Question: at which pressure does the lattice parameter b of AlGa3B2N6 (Cm) reach 2.934 Å, within 0.002 Å? We answer this with r2SCAN calculations in VASP 6.6.1. The list of possible settings is fixed: 0, 2.5, 5 and 10 GPa. Runs at other settings are not possible.

Run 1 is at 0 GPa and gives 2.985 Å. The last result is too high. The relevant physics is that pressure usually shortens the lattice parameters. 5 GPa lies on the side this suggests. Its result is 2.959 Å. The last two runs suggest, by a straight line, a setting of about 9.8 GPa. The closest we can use is 10 GPa. It gives 2.935 Å. That is close enough to 2.934 Å. We stop after three runs.